We search 12 crystals of space group P3m1 for a maximum zone-centre phonon frequency without LO shift of 264.31 cm⁻¹ within 20.00 cm⁻¹, calculating each candidate separately with PET-OMAD-S in UPET 0.3.1.

Earlier calculations give the volume per atom of each candidate, listed below.

```
candidate    volume per atom (Å³)
MgCu2Te3                   27.129
AlGaIn4P6                  23.671
AlSbAsP                    26.605
Cd3HgTe4                   34.356
Hg4Te2SeS                  30.747
ZnHg3Se4                   27.133
HfTaWN3                    10.551
Zr2Ta2CN                   14.669
Al2SbAs                    25.907
NbSi2SnC2                  14.664
Zn2Hg2TeS3                 24.029
Al3Ga3Sb5As                27.864
```

In earlier results, crystals of space group P3m1 whose volume per atom is larger mostly show a maximum zone-centre phonon frequency without LO shift that is lower. The choice of candidates relies on this. For HfTaWN3, the first candidate, the calculation yields 607.66 cm⁻¹. The result exceeds the target. We pick AlGaIn4P6, with a larger volume per atom of 23.671 Å³, and obtain 423.30 cm⁻¹. Too high, so we choose Al3Ga3Sb5As, whose volume per atom is larger at 27.864 Å³. Its result is 346.03 cm⁻¹. From a straight line through the last two points, the target lies at a volume per atom near 32.298 Å³. The nearest remaining crystal, Hg4Te2SeS at 30.747 Å³, returns 250.56 cm⁻¹. That matches the target of 264.31 cm⁻¹ within the tolerance, and the search ends after four runs.